CrSe2 (P6_3/mmc): setting the density by biaxial strain in the (0001) plane

The task is to find the biaxial strain in the (0001) plane at which the density of CrSe2 (P6_3/mmc) reaches 5.940 g/cm³, within 0.020 g/cm³. We answer this with r2SCAN+rVV10 calculations in VASP 6.6.1. The settings we are able to run are -2, -1, 0, +1 and +2 %, and no others.

At -2 %, our first calculation gives 6.307 g/cm³. The result so far is too high. Since stretching a crystal usually lowers its density, the next run uses -1 %, which gives 6.213 g/cm³. Fitting a straight line to the last two points gives about +1.9 %. The closest setting we can use is +2 %, with a result of 5.948 g/cm³. That is close enough to 5.940 g/cm³, and the search ends after three runs.